## Biaxial strain in the (0001) plane as a means of fixing the volume per atom of Zr2Hf3N5 (R-3m)

This experiment determines, with PBE in the unnamed plane-wave code, the biaxial strain in the (0001) plane at which Zr2Hf3N5 (R-3m) has a volume per atom within 0.030 Å³ of 12.174 Å³. Calculations can be carried out at the following settings only: -2, -1, 0, +1 and +2 %.

Starting at 0 %, the calculation yields 11.910 Å³. At this stage the result is too low, and stretching a crystal usually gives it more volume. Setting +1 % is therefore run next. It gives 12.043 Å³. Drawing a straight line through the two latest results puts the target near +2.0 %, so the next run is at +2 %. It gives 12.187 Å³. With this result inside the tolerance, the search is concluded.